## Finding the biaxial strain in the (001) plane at which MnCoNiPt (Pmmm) reaches a target net spin moment per atom

At which biaxial strain in the (001) plane does the net spin moment per atom of MnCoNiPt (Pmmm) reach 1.52 μB, within 0.01 μB? This question is answered by calculations with PBE in GPAW 26.7.0. Only the settings 0, +1.5, +3 and +4.5 % can be used in the calculations.

The run at 0 % serves as a starting point and gives 1.39 μB.

An extreme setting was tried first. Its result falls short of the target, which leaves settings on one side only. Next: +3 %, with 1.52 μB. With 1.52 μB at +3 %, the target is met.